At which biaxial strain in the (11-20) plane does the strain normal to the plane of TiWGe (P-62m) reach -0.5 %, within 0.1 %? Calculations with MACE-MPA-0 in MACE answer this. Values are available at -1, -0.5, +0.5 and +1 %. Other settings have no entries.

We start at -0.5 %. This gives 0.5 %. The current value is too high. The next setting is +1 %, because a crystal that is stretched in a plane usually gets thinner across it. The result is -1.0 %.

By a straight line through the last two points, the target lies at about +0.50 %. Nearest setting: +0.5 %. Result: -0.5 %. This is within the tolerance. The search ends here.